This search aimed to find the biaxial strain in the (0001) plane that brings the mean nearest-neighbour distance of MoSi2 (P6_222) to 2.5474 Å, within 0.0009 Å. All runs used PET-OMat-S in UPET 0.3.1. Calculations could be set up at 0, +1, +2 and +3 % and at no other settings.

The first run, at 0 %, gave 2.5596 Å. After the first run at the end of the range gave too high a value, the only settings left were on one side of it. We ran +1 % next. The result was 2.5533 Å. Drawing a straight line through the last two results put the target near +1.9 %. The closest setting we could use was +2 %. It gave 2.5473 Å. It lay within the tolerance, and the search stopped there.